Target: a mean nearest-neighbour distance of 2.563 Å for Al2Ru (Fddd), to within 0.001 Å. Variable: share of Al replaced by Ga. Calculations: PBEsol, GPAW 26.7.0. Calculations are available only at 0, 25, 50, 75 and 100 %.

At 25 %, the calculation yields 2.566 Å.
Too high, and with a single point the direction is undetermined. A second run at 0 % yields 2.570 Å.
The straight line through the previous two results meets the target at roughly 44 %, so the next run is at 50 %, the closest setting available. It gives 2.563 Å.
This is within the tolerance of the target, and the search ends.